**Lattice thermal conductivity at 300 K of BAs (zinc blende) as a function of pressure**

For BAs (zinc blende), the lattice thermal conductivity at 300 K is to be brought to 1242 W/(m K) within 2 W/(m K) by choosing the pressure. Runs use PBEsol in GPAW. The available settings are 0, 2.5, 5, 7.5 and 10 GPa, and no others.

Starting at 0 GPa, the value comes out at 1222 W/(m K). The first run used the setting at one end of the range, and its value was too low. Only settings on one side remain, so 2.5 GPa is next. It gives 1243 W/(m K).

The result is within the tolerance. The search is complete after two runs. An interpolation between the runs gives about 2.38 GPa for exactly 1242 W/(m K).